Goal: find the biaxial strain in the (11-20) plane at which CoRh (R-3m) has a maximum atomic spin moment of 1.898 μB within 0.005 μB, using PBE calculations in VASP 6.6.1. Sampling is restricted to 0, +1.2, +2.4 and +3.6 %, with nothing in between.

With +2.4 % as the starting point, the value is 1.933 μB. That is too high, and one run does not show which way to go, so a second run follows at +3.6 %. It gives 1.960 μB. By a linear estimate, the target lies at about +0.8 %. Running at the nearest setting, +1.2 %, yields 1.900 μB. This falls within the tolerance, so the search for 1.898 μB ends with three runs.